Finding the pressure that gives a target volume per atom for AlSbO4 (P3_121)

For AlSbO4 (P3_121), I searched for the pressure that gives a volume per atom of 13.90 Å³ within 0.10 Å³, using PET-MAD-S 1.6 in UPET. The setting can only take the values 0, 1.5, 3 and 6 GPa.

At 6 GPa the result is 12.86 Å³. The last value is too low, and pressure lowers the volume per atom. The next setting is therefore 1.5 GPa, with a result of 14.65 Å³. The last two runs, joined by a straight line, reach the target at roughly 3.4 GPa. At 3 GPa, the nearest possible setting, the result is 13.95 Å³. The target was 13.90 Å³, and this result is within the tolerance, which ends the search.